### Matching a wanted density within crystals of three elements

This search looks among 11 crystals of three elements for one whose density is 11.3 g/cm³ within 0.3 g/cm³, calculating candidates one by one with PBEsol in Quantum ESPRESSO 7.5.

The mean atomic mass is already known for every candidate and is listed in the table below.

<table>
<tr><th>candidate</th><th>mean atomic mass (u)</th></tr>
<tr><td>MgGaAu2 (P6_3/mmc)</td><td>121.99</td></tr>
<tr><td>CsAuO2 (Cmcm)</td><td>90.47</td></tr>
<tr><td>Y2In3Ag3 (P-6m2)</td><td>105.74</td></tr>
<tr><td>CaPbS2 (P4/mmm)</td><td>77.85</td></tr>
<tr><td>Co7W3Mo3 (R3m)</td><td>96.30</td></tr>
<tr><td>Ti3IrSi4 (Pm)</td><td>56.02</td></tr>
<tr><td>In4NiCu7 (P-3m1)</td><td>80.23</td></tr>
<tr><td>KPbBi (Imma)</td><td>151.76</td></tr>
<tr><td>Y2ScN3 (Immm)</td><td>44.13</td></tr>
<tr><td>MgSiP2 (I-42d)</td><td>28.58</td></tr>
<tr><td>ScZrAl6 (Fm-3m)</td><td>37.26</td></tr>
</table>

Since earlier results for crystals of three elements show a higher mean atomic mass mostly accompanying a higher density, the search among them relied on this tendency.

The search starts with ScZrAl6, for which the density is 3.7 g/cm³. Since the result lies below the target, we turn to a crystal with a higher mean atomic mass, namely MgGaAu2 (121.99 u), which yields 11.4 g/cm³. That places it within the tolerance, and the search concludes after two runs.